At which biaxial strain in the (100) plane does the band gap of MgZnH4O4 (P2/m) come to 3.72 eV, within 0.01 eV? The question was answered with r2SCAN+D3(BJ) calculations carried out in VASP 6.6.1. The crystal structures used here had been relaxed beforehand with PBE+D3(BJ). Runs are available at -2.4, -1.2, 0, +1.2 and +2.4 % and at no other settings, which means the setting in question can only be one of these.

Starting at −1.2 %, the calculation gives 3.80 eV.

As the result is too high and the direction of change is not yet known, the next run is placed at 0 %, which yields 3.72 eV.

That is close enough to 3.72 eV to fall within the tolerance, and no further runs were needed.